We searched for the biaxial strain in the (100) plane that brought the volume per atom of Mo4Te3S5 (Cm) to 19.406 Å³, to within 0.020 Å³, using PBE+D3(BJ) calculations in VASP. Only a fixed set of settings was available for the simulations: -1.5, -1, -0.5 and 0 %.

The search began at -0.5 %, which gave 19.720 Å³.

The value so far was too high. Since stretching a crystal usually gives it more volume, the next run used -1.5 %, which gave 19.409 Å³. This result fell within the tolerance, so no further runs were needed. In all, the search took two runs.